The bulk modulus is calculated with PET-OMat-S in UPET 0.3.1 for one candidate at a time, until one of 15 crystals of space group Pm-3m gives 39 GPa within 9 GPa.

Values of mean nearest-neighbour distance already calculated for the candidates are collected in the following table.

```
candidate    mean nearest-neighbour distance (Å)
Al8Fe4CoNi3                                2.469
NbCo2Ag                                    2.574
Ti3NbN4                                    2.157
Gd3SbC                                     2.672
YAg3B                                      2.426
La3InC                                     2.838
Zr3NbC4                                    2.326
La3AlC                                     2.815
Ta4PC3                                     2.325
CdSn3O4                                    2.519
Sn4Te3S                                    3.143
NbV3C4                                     2.134
Hf4CN3                                     2.282
ZnRu3N                                     2.167
Mg3PH3                                     2.411
```

Earlier results for crystals of space group Pm-3m show that those with a larger mean nearest-neighbour distance mostly have a lower bulk modulus. This is used to guide the choice of candidates.

For Al8Fe4CoNi3, the first candidate, the bulk modulus comes out as 173 GPa. The result is too high. La3InC, whose mean nearest-neighbour distance is larger at 2.838 Å, follows and gives 53 GPa. Too high. A larger mean nearest-neighbour distance is chosen next, that of Sn4Te3S (3.143 Å), which yields 37 GPa. With three runs made in total, this crystal is identified as the one sought.